### Finding a target minimum direct gap among crystals that contain oxygen

This search goes through 11 crystals that contain oxygen to find a minimum direct gap of 3.5 eV, within 0.2 eV. We calculate the minimum direct gap with PBEsol in the unnamed code for one crystal at a time. The table below lists the formation energy of every candidate, taken from earlier calculations.

| candidate | structure | formation energy (eV/atom) |
|---|---|---|
| Sr2ZrTiO6 | Amm2 | -3.28 |
| Ba4CdO5 | I4/m | -2.24 |
| Co3O4 | Fd-3m | -1.06 |
| HfO2 | P4_2/nmc | -3.52 |
| CaGeO3 | R-3 | -2.35 |
| Zn7CdO8 | Amm2 | -1.39 |
| Mg2Zn3CdO6 | Cm | -1.77 |
| HfTiGe2O8 | C222 | -2.46 |
| BaSrZr2O6 | Amm2 | -3.35 |
| ZrHfO4 | Cmmm | -3.48 |
| AlInO3 | R3c | -2.32 |

Earlier results for crystals that contain oxygen show that those with a higher formation energy mostly have a smaller minimum direct gap, and this guides the choice of the next candidate.

A first calculation for Zn7CdO8 yields 0.4 eV. The value falls short, so the search moves to a lower formation energy. Sr2ZrTiO6, at -3.28 eV/atom, returns 3.1 eV. A lower formation energy should raise the value, so we try HfO2 (-3.52 eV/atom) and find 4.7 eV. A linear estimate gives a formation energy of about -3.34 eV/atom. BaSrZr2O6 comes nearest among the remaining candidates, with -3.35 eV/atom, and its result is 3.5 eV. This value meets the target of 3.5 eV, so the search has found its crystal.